# CaHfPd4P4 (C2/m): setting the density by strain along [010] under uniaxial stress

This brief seeks the strain along [010] under uniaxial stress that brings the density of CaHfPd4P4 (C2/m) to 7.896 g/cm³ within 0.005 g/cm³, using MACE-MPA-0 in MACE. Calculations are restricted to -2, -1, 0, +1 and +2 %, with no values in between.

First run: 7.819 g/cm³ at +1 %. Because stretching a crystal usually lowers its density, a value that is too low points towards 0 %. That setting yields 7.844 g/cm³. Drawing a straight line through the last two results gives about -2.1 %, so the next run is at -2 %, the nearest setting. It gives 7.894 g/cm³. The result is close enough to the target, and no further runs are needed.